Films that contain phosphorus: selection of a crystal with a given ionisation energy

A crystal with an ionisation energy of 5.36 eV, within a tolerance of 0.08 eV, is sought among 9 films that contain phosphorus. Calculations are performed one crystal at a time, with AM05 in SIESTA. Prior to these calculations, the structures had been relaxed using r2SCAN.

Earlier calculations provide the band gap for every candidate, as shown below.

```
candidate         crystal structure    film  band gap (eV)
Ga2InP3(10-10)               P6_3mc   3.4 Å          2.026
OsP2(010)                      Pnnm  11.8 Å          0.541
BaZn2P2(100)                 I4/mmm   4.0 Å          1.227
Al2InPN2(11-20)                P3m1   5.2 Å          0.562
Al4GaAsP4(11-20)                R3m   7.8 Å          1.282
AlGa4P5(11-20)                  R3m   5.8 Å          0.452
ZnSiAsP(010)                     Cc  11.6 Å          0.812
Ca2PI(11-20)                   R-3m  17.2 Å          1.476
BP(110)                 zinc blende   6.4 Å          0.534
```

Among films that contain phosphorus, a larger band gap has mostly been found together with a lower ionisation energy in earlier results, and the search is guided accordingly.

Starting with OsP2(010), a value of 5.23 eV was obtained. As the last result is too low, AlGa4P5(11-20), with a smaller band gap (0.452 eV), was calculated next and gave 5.36 eV. This is within the tolerance of the target, so this crystal is the one sought, and the search was ended after two runs.